The target is a density of states near the Fermi level of 0.17 states/eV per atom within 0.02 states/eV per atom. Candidates are 11 crystals of space group Pnnm, calculated successively with PBE in FLEUR. Before these calculations, each structure was relaxed with PBEsol. The mean atomic mass, already known, is listed for each candidate:

```
candidate  mean atomic mass (u)
IrTe2                     149.1
WSb2                      142.5
PtS2                       86.4
CoNiSn2                    88.8
CrSb2                      98.5
HfMoN2                     75.6
IrS2                       85.4
PtGe2                     113.4
NiAs2                      69.5
MnO2                       29.0
TaS2                       81.7
```

Guided by earlier results, in which crystals of space group Pnnm with a higher mean atomic mass mostly show a higher density of states near the Fermi level, the search proceeds accordingly.

First, IrS2 is calculated: 0.79 states/eV per atom. This is too high, so a crystal with a lower mean atomic mass follows: MnO2 (29.0 u), giving 0.18 states/eV per atom. With this result, the crystal matching 0.17 states/eV per atom is found.